Exercise: search 14 films that contain vanadium for a density of states near the Fermi level of 0.47 states/eV per atom. The tolerance is 0.04 states/eV per atom. We calculate one candidate at a time with PBE in VASP. Earlier calculations give the mean nearest-neighbour distance of each candidate. The table below lists these values.

```
candidate       crystal structure                    film  mean nearest-neighbour distance (Å)
TiVO4(100)                   Cmmm                  13.0 Å                                1.845
VMoAs2(10-10)               P-3m1                   8.6 Å                                2.453
VFeCoSi(110)                F-43m                   6.0 Å                                2.373
Ta5V2N7(11-20)                  –  10 Å, V at the surface                                2.138
VNiSi(110)           half-Heusler                   7.8 Å                                2.320
V2O3(0001)                   R-3c                   9.6 Å                                1.901
VNi4Mo(010)                     –  7 Å, Mo at the surface                                2.516
TiVSi4(001)                  P2/c                   6.1 Å                                2.451
VCrNi4(010)                     –  7 Å, Cr at the surface                                2.464
VFe(110)                CsCl type                   6.1 Å                                2.420
VWN2(10-10)                 P-3m1                   4.9 Å                                2.038
Hf2TiVSi4(100)                  –   7 Å, V at the surface                                2.488
VCr2Te4(001)                 C2/m                   6.1 Å                                2.561
VB(110)                 rock salt                   6.1 Å                                2.087
```

We can use a trend found in earlier results for films that contain vanadium. In these crystals, the density of states near the Fermi level is mostly higher where the mean nearest-neighbour distance is larger. That guides our choice.

We start with VWN2(10-10). The calculation gives 0.62 states/eV per atom. The last result lies above the target. We pick V2O3(0001), since its mean nearest-neighbour distance of 1.901 Å is smaller. Its result is 0.52 states/eV per atom. This is too high. So we choose a crystal with a smaller mean nearest-neighbour distance: TiVO4(100), with 1.845 Å. It gives 0.27 states/eV per atom. Consider the range that the search rule and the earlier results allow. The wanted mean nearest-neighbour distance lies between 1.845 Å and 1.901 Å. We check the untried candidates against this range. None of them falls inside it. The best result remains 0.52 states/eV per atom, obtained for V2O3(0001).